Shear strain between [110] and [001] as a control on the maximum zone-centre phonon frequency without LO shift of NiSi2 (fluorite)

At which shear strain between [110] and [001] does the maximum zone-centre phonon frequency without LO shift of NiSi2 (fluorite) reach 359.56 cm⁻¹, within 1.00 cm⁻¹? I answer this question with calculations using HSE06 in the unnamed code. The available data are limited to the settings 0, +2.25, +4.5 and +6.75 %.

At 0 %, the starting point, the result is 334.16 cm⁻¹. I began at one end of the range of settings, and the result there was too low. All remaining candidates lie on the opposite side, so the second run uses +2.25 %. It gives 343.13 cm⁻¹. Drawing a straight line through the two most recent points, I expect the target at about +6.4 %. The nearest setting I can use is +6.75 %, giving 359.12 cm⁻¹. This lies within the tolerance of the target, so I end the search here, after three runs.